I wanted the shear strain between [001] and [110] at which Si3GeSn2 (I-4m2) has a mean nearest-neighbour distance of 2.499 Å, to within 0.001 Å. To find it, I ran PBEsol in GPAW. I have 0, +2.25, +4.5 and +6.75 % to choose from when setting up runs, and nothing in between.

At 0 % the result is 2.514 Å. Since the starting setting was already an extreme one and the result was too high, I could only move in one direction. The next run, with +2.25 %, gives 2.506 Å. Drawing a straight line through the last two results puts the target near +4.2 %. So next is +4.5 %, giving 2.499 Å. This meets the target of 2.499 Å within the tolerance, and I stopped after three runs.

Here are all the runs described above, in the order I made them.

```
strain (%)  mean nearest-neighbour distance (Å)
0                                         2.514
2.25                                      2.506
4.5                                       2.499
```